**Finding the biaxial strain in the (10-10) plane that gives SiGe3 (R3m) a chosen mean nearest-neighbour distance**

The question here is at which biaxial strain in the (10-10) plane the mean nearest-neighbour distance of SiGe3 (R3m) reaches 2.4312 Å, to within 0.0020 Å. We answer it with PBE calculations in GPAW 26.7.0. The calculations can only be run at the following settings: -3, -2, -1 and 0 %.

We begin at -2 % and obtain 2.4161 Å.

The result so far is too low. Since stretching a crystal usually moves its atoms apart, the next setting should lie on the side that corrects this, so we ran -1 %, which gave 2.4312 Å. That is close enough to the target of 2.4312 Å, and no further runs were needed. In total the search took two runs.